The question here concerns SbI3Cl8 (P-1): what strain along [100] under uniaxial stress brings its volume per atom to 32.03 Å³, give or take 0.02 Å³? Calculations with PBE+D3(BJ), carried out in the unnamed plane-wave code, provide the answer. For this question we are restricted to runs at -0.5, 0, +0.5 and +1 %.

At 0 %, the initial run gives a value of 31.90 Å³. The result up to this point is too low. It is known that stretching a crystal usually gives it more volume, so the setting has to be shifted accordingly, and with +1 % the calculation gives 32.13 Å³. From the last two points, a straight line hits the target at about +0.57 %. Running at +0.5 %, as close as the settings allow, yields 32.02 Å³. The result is close enough to the target value of 32.03 Å³ to fall within the tolerance, and the search is complete after three runs.